## Crystals that contain boron: selection of a crystal with a given formation energy

This search concerns 12 crystals that contain boron, of which one with a formation energy within 0.03 eV/atom of −0.36 eV/atom is to be found. Each candidate is evaluated separately in CP2K with PBE+D3(BJ). The mean nearest-neighbour distance of each candidate is known from earlier calculations and is listed below.

```
candidate   structure  mean nearest-neighbour distance (Å)
AlInB2Sb4       P-4m2                               2.4515
AlBPN             R3m                               1.7673
InBBiAs           R3m                               2.3022
Ga2InB2P5       I-4m2                               2.1820
GaB3P2N2           Cm                               1.6360
Ga6BSb4As3        R3m                               2.4521
GaBSbAs           R3m                               2.2326
InBSbAs           R3m                               2.2818
BP            WC type                               2.1580
AlBN2           P-6m2                               1.6541
AlB4P5             Cm                               1.9974
BPTe4            I222                               2.3266
```

The choice of candidates is guided by earlier results for crystals that contain boron, in which a larger mean nearest-neighbour distance mostly goes with a higher formation energy.

1. The search begins with AlBN2, giving −0.43 eV/atom.
2. Being below the target, the result points to a larger mean nearest-neighbour distance. For AlBPN (mean nearest-neighbour distance 1.7673 Å), the calculation gave −0.84 eV/atom.
3. Against the expected trend, AlBPN moved the value further from the target. Factors other than the mean nearest-neighbour distance therefore play a part, and the search goes on. To bring the value up, the next pick had a larger mean nearest-neighbour distance. It was AlB4P5, whose mean nearest-neighbour distance was 1.9974 Å, and the result was −0.37 eV/atom.

The value falls within the tolerance, so the search was stopped at this crystal.